We look for a crystal with a minimum optical phonon frequency of 33.0 cm⁻¹, give or take 1.0 cm⁻¹, among 14 crystals of space group Cm. The minimum optical phonon frequency is computed for one candidate after another, with MACE-MPA-0+D3(BJ) in MACE.

The table below lists the mean nearest-neighbour distance for each candidate, taken from earlier calculations.

```
candidate,mean nearest-neighbour distance (Å)
LuAl2InO6,1.847
SiGeP2,2.298
Pt2SnSe3S3,2.455
AlGa2In3Sb6,2.707
AlIn5P2N4,2.147
AlIn7N8,2.078
Mo3Te2Se3S,2.529
Ga5InAs5P,2.445
Hf2SeS3,2.551
AlGaBN3,1.710
GaIn3Se4,2.594
Sn3Se5S,2.671
Sb4AsTe4Br,2.924
In6Te2Se3S,2.661
```

For crystals of space group Cm, earlier calculations suggest that the mean nearest-neighbour distance and the minimum optical phonon frequency tend to move in opposite directions: a larger mean nearest-neighbour distance mostly means a lower minimum optical phonon frequency. That guides which candidate to try. The search begins with In6Te2Se3S. Its minimum optical phonon frequency is 37.3 cm⁻¹. Being too high, this points towards a larger mean nearest-neighbour distance. The candidate AlGa2In3Sb6, with a mean nearest-neighbour distance of 2.707 Å, gives 33.4 cm⁻¹. This crystal meets the requirement, which finishes the search after two runs.